## The pressure that gives AlGa3As2P2 (Cm) a chosen lattice parameter b

Calculations with PBEsol, run in VASP 6.6.1, were used to find the pressure that brings the lattice parameter b of AlGa3As2P2 (Cm) to 3.9123 Å, allowing a deviation of 0.0020 Å. Calculations for this entry are available only at 0, 1, 2 and 3 GPa.

The opening run is made at 0 GPa and comes out at 3.9293 Å. The value so far is too high, and since pressure usually shortens the lattice parameters, the next setting to try is 1 GPa, which gives 3.9130 Å. The result lies within the allowed deviation from the target, so the search ends after two runs.